Among 12 crystals of space group P4/mmm that contain nitrogen, we search for one with a longitudinal speed of sound of 7.76 km/s within 0.09 km/s, calculating each candidate separately with SevenNet-0 in SevenNet. For every candidate, the mean atomic mass is known beforehand, as shown below.

<table>
<tr><th>candidate</th><th>mean atomic mass (u)</th></tr>
<tr><td>HfGeN2</td><td>69.78</td></tr>
<tr><td>ZrNbV2N4</td><td>42.76</td></tr>
<tr><td>HfTiCN</td><td>63.09</td></tr>
<tr><td>Fe2Rh2N</td><td>66.30</td></tr>
<tr><td>Nb2CN</td><td>52.96</td></tr>
<tr><td>ScAlN2</td><td>24.99</td></tr>
<tr><td>Zr2SN</td><td>57.13</td></tr>
<tr><td>Sc3InN4</td><td>38.21</td></tr>
<tr><td>TiNbN2</td><td>42.20</td></tr>
<tr><td>Cd2Fe6CN</td><td>58.59</td></tr>
<tr><td>Zr2TeN</td><td>81.01</td></tr>
<tr><td>Zr2SeN</td><td>68.86</td></tr>
</table>

For crystals of space group P4/mmm that contain nitrogen, earlier results show that a higher mean atomic mass mostly goes with a lower longitudinal speed of sound, and the choice of candidates followed this trend. We start with Zr2SN, which gives a longitudinal speed of sound of 6.38 km/s. Because this is too low, we move to a lower mean atomic mass and calculate TiNbN2, whose mean atomic mass is 42.20 u. This gives 7.90 km/s. A straight line through the last two results suggests a mean atomic mass near 43.58 u. Of those remaining, ZrNbV2N4 (42.76 u) is closest, and it gives 7.73 km/s. This is within the tolerance, and the search ended after three runs with this crystal.